I tried to identify which of 9 crystals of two elements has a basal-plane lattice thermal conductivity at 300 K matching 224.0 W/(m K) within 9.0 W/(m K). For this I ran PBEsol calculations in the unnamed code, one candidate at a time. The following table shows the Debye temperature of the candidates, as known from earlier calculations.

```
candidate        elastic Debye temperature (K)
CdS (wurtzite)                             218
Ga2O3 (R-3c)                               603
GaN (wurtzite)                             616
SiO2 (rutile)                             1164
SiO2 (P3_221)                              540
CdSe (wurtzite)                            180
CdO (wurtzite)                             209
AlN (wurtzite)                             914
Si3Ge11 (R3m)                              391
```

For crystals of two elements, earlier results suggest that the basal-plane lattice thermal conductivity at 300 K is mostly higher when the Debye temperature is higher. I used this rule to pick candidates.

The search started with CdSe, whose basal-plane lattice thermal conductivity at 300 K turned out to be 7.6 W/(m K). The value was too low. I therefore picked AlN, with a higher Debye temperature of 914 K, and got 319.3 W/(m K). From a linear estimate based on the last two results, the target should lie near a Debye temperature of 690 K. The closest remaining candidate was GaN, at 616 K, which gave 226.1 W/(m K). I took this crystal as the answer, having made three runs.